Calculations with PET-OMat-S in UPET are used to find the biaxial strain in the (0001) plane at which the mean nearest-neighbour distance of TiB2 (P6/mmm) comes to 1.9755 Å, within 0.0020 Å. Runs are possible at -1, 0, +1 and +2 % and at no other settings.

A first run was made at 0 %, giving 1.9615 Å. The value obtained so far is too low. Since stretching a crystal usually moves its atoms apart, the next run is made with +1 %, which gives 1.9760 Å. The tolerance is met, so the search is ended here. Interpolation between the runs places the exact value of 1.9755 Å at about +0.97 %.